# Finding the strain along [010] under uniaxial stress that gives TiO2 (C2/m) a target band gap

Task: find the strain along [010] under uniaxial stress at which the band gap of TiO2 (C2/m) reaches 2.68 eV, within 0.01 eV. Each run calculates the band gap with PBE in VASP. The available settings are -2, -1, 0, +1 and +2 %. Runs at other settings are not possible.

Starting at 0 %, the result is 2.72 eV. The value is too high. With only one run the direction is unknown, so the next run probes +2 % and gives 2.64 eV. Drawing a straight line through the last two runs puts the target at about +1.0 %. The run at +1 %, nearest to it, gives 2.68 eV. The result lies within the tolerance of the target, and the search stops after three runs.